Tuning the mean nearest-neighbour distance of NaLi2F3 (I4/mmm) by strain along [001] under uniaxial stress

This search concerned the strain along [001] under uniaxial stress needed for NaLi2F3 (I4/mmm) to reach a mean nearest-neighbour distance of 2.0170 Å, within 0.0020 Å. The mean nearest-neighbour distance was calculated with PBE, using VASP. Only the settings -2, -1, 0, +1 and +2 % were available for the runs.

A first run was made at +2 % and gave 2.0230 Å. The result up to this point had been too high. As stretching a crystal usually moves its atoms apart, 0 % lay on the side that should correct this, and it gave 2.0107 Å.

A linear estimate from the last two runs put the target at about +1.0 %, so the next run was made at the nearest available setting, +1 %. It gave 2.0171 Å. Since this fell within the tolerance, the search stopped after three runs.